## Selecting from crystals that contain gallium by mean nearest-neighbour distance

This search covers 11 crystals that contain gallium, and the aim is a mean nearest-neighbour distance of 2.64 Å within 0.03 Å. Candidates are calculated one by one with MACE-MPA-0 in MACE 0.3.16.

For every candidate, the known mean atomic mass is given in the following table.

| candidate | structure | mean atomic mass (u) |
|---|---|---|
| SmGa3Au | I-4m2 | 111.3 |
| AlGaSbAs | Pmm2 | 73.3 |
| Al3GaIn4P8 | P3m1 | 53.6 |
| GaTlCu2S4 | I-42m | 66.2 |
| ScGaO3 | R-3c | 32.5 |
| Mg6Al3GaO12 | Cm | 22.2 |
| AlGa7Sb2As6 | Pm | 75.5 |
| Ta3Ga | Pm-3n | 153.1 |
| MgGa4CdO8 | F-43m | 38.8 |
| GaInN2 | Pmn2_1 | 53.1 |
| AlGaSbAs | P3m1 | 73.3 |

Among crystals that contain gallium, a higher mean atomic mass has mostly gone with a larger mean nearest-neighbour distance in earlier results. The choice of candidates follows this trend.

1. The search opens with AlGaSbAs (Pmm2), which gives 2.55 Å.
2. With the result too low, AlGa7Sb2As6 is chosen for its higher mean atomic mass of 75.5 u. It yields 2.51 Å.
3. This does not follow the rule of thumb: AlGa7Sb2As6 lies further from the target than before, so more than the mean atomic mass is involved. The search continues. Since the result is below the target, the next candidate has a higher mean atomic mass. The choice is SmGa3Au (111.3 u), which gives 2.67 Å.

Thus the crystal being looked for is found after three runs.